Among 10 crystals that contain thallium, I wanted one with a band gap of 0.721 eV, to within 0.100 eV. The band gap was calculated with HSE06 in VASP for one candidate at a time. I used structures that had already been relaxed with PBEsol. Known mean atomic mass of the candidates:

| candidate | structure | mean atomic mass (u) |
|---|---|---|
| Tl2HgSiTe4 | I-42m | 143.48 |
| MnTl4SnF12 | R-3m | 67.73 |
| AlTlAsP | Pmm2 | 84.31 |
| LiTlSe2 | I-42d | 92.32 |
| LiTlI2 | P4/mmm | 116.28 |
| Tl2Te5 | I4/m | 149.54 |
| CsTiTlF6 | P3m1 | 55.46 |
| Rb2TlSbCl6 | Fm-3m | 70.98 |
| ScTlTe2 | P4/mmm | 126.13 |
| Tl3SbSe3 | R3m | 138.83 |

Earlier results for crystals that contain thallium show that those with a higher mean atomic mass mostly have a smaller band gap. I used this to guide the choice.

First candidate: LiTlSe2, with 1.693 eV. To bring the value down I chose LiTlI2, with a higher mean atomic mass (116.28 u). It gives 2.194 eV. For LiTlI2 the value went the wrong way despite its mean atomic mass. The rule of thumb does not hold every time, and I carried on. Since the result is above the target, I picked Tl2Te5, with a higher mean atomic mass of 149.54 u. Its result is 0.446 eV. Drawing a straight line through the last two results points to a mean atomic mass near 144.31 u. I ran Tl2HgSiTe4, with 143.48 u, and got 0.686 eV. This crystal is the match, and the search is finished after four runs.